The aim is to establish, by PBEsol calculations in GPAW, the share of Te replaced by Se at which the volume per atom of ZnCu2GeTe4 (I-4) equals 22.656 Å³ to within 0.300 Å³. Runs are limited to 0, 25, 50, 75 and 100 %, and no intermediate settings are available.

Starting at 50 %, the value obtained is 23.910 Å³. The value is above the target. With only one point the direction is unknown, so we tried 0 %, which gives 26.527 Å³.

On a linear estimate the target lies at roughly 74 %, so the next run was at 75 %. It gives 22.692 Å³. This is within tolerance of the target, so the search ends after three runs.